Finding the strain along [001] under uniaxial stress that gives GaInAsP (Cm) a target volume per atom

We search for the strain along [001] under uniaxial stress that sets the volume per atom of GaInAsP (Cm) to 24.27 Å³ within 0.02 Å³. Each run uses PBEsol in VASP. Calculations are available only at 0, +1, +2 and +3 %.

Our first run uses 0 % and returns 24.02 Å³.
The current result is too low. It is known that stretching a crystal usually gives it more volume. This points to +1 %, which yields 24.14 Å³.
A straight line through the last two runs reaches the target near +2.1 %. The nearest available setting is +2 %. It gives 24.26 Å³.
The search is complete after three runs, as this result lies within the tolerance.